We searched among 8 crystals that contain lutetium for one with a transverse speed of sound of 3.757 km/s, within 0.070 km/s, calculating the transverse speed of sound of one candidate at a time with PBEsol in the unnamed plane-wave code.

Before the search, we gathered the volume per atom of each candidate from earlier calculations:

```
candidate	structure	volume per atom (Å³)
LuAl2	cubic Laves	18.8
LiLu	CsCl type	23.0
LuAl2GaO6	R3	9.9
LuYSi2O7	C2	12.7
Lu2Hf2O7	Fd-3m	12.5
Lu2Ti2O7	Fd-3m	11.2
Lu2Zr2O7	Fd-3m	12.6
Lu4S5O	C2	21.1
```

Among crystals that contain lutetium, earlier results showed that the transverse speed of sound was mostly lower where the volume per atom was larger. The search followed this trend.

We began with Lu4S5O and obtained 2.108 km/s. The value lay below the target, so the search moved to a smaller volume per atom. For Lu2Ti2O7, with 11.2 Å³, the calculation gave 3.759 km/s. With the value inside the tolerance around the target of 3.757 km/s, this crystal was the answer, found after two runs.